**Which of the crystals of space group R3 that contain oxygen meets a target volume per atom**

Calculations with PET-OMAD-S in UPET search 16 crystals of space group R3 that contain oxygen for a volume per atom of 11.9 Å³, within 0.1 Å³, one candidate at a time.

We already know the mean atomic mass of every candidate and list it below.

| candidate | mean atomic mass (u) |
|---|---|
| Sc2AlInO6 | 32.77 |
| Li2TiWO6 | 34.16 |
| TiWH2O6 | 32.97 |
| Li2NbSbO6 | 32.45 |
| In3BiO6 | 64.94 |
| Sc3GaO6 | 30.06 |
| Zn2SiSnO6 | 37.35 |
| Li2BiSbO6 | 44.06 |
| ScAlGaInO6 | 35.25 |
| Li2ZrMoO6 | 29.70 |
| Al3Ga3WO12 | 35.05 |
| GaIn3O6 | 51.02 |
| LiNb2HO6 | 28.98 |
| Na2TiWO6 | 37.37 |
| Y2GaInO6 | 45.83 |
| MgCdSn2O6 | 47.01 |

Earlier results indicate that, within crystals of space group R3 that contain oxygen, the volume per atom is mostly larger where the mean atomic mass is higher. This trend guides the selection.

First in line is Al3Ga3WO12, with a calculated volume per atom of 9.5 Å³. Since the value is too low, the search moves to GaIn3O6, whose mean atomic mass is higher at 51.02 u. Its result is 11.9 Å³. This crystal is the one the search looks for, so the search ends.